We look for the pressure at which SrTiNbSnO6 (F-43m) has a lattice parameter a of 7.9735 Å, within 0.0050 Å, and run PBE calculations in VASP 6.6.1 to find it. We can run the calculations only at 0, 2.5, 5 and 7.5 GPa.

We begin with 0 GPa, which gives 8.0109 Å. With the value too high, we turn to 2.5 GPa, because pressure usually shortens the lattice parameters. This run gives 7.9731 Å. That is close enough to the target of 7.9735 Å, and the search ends.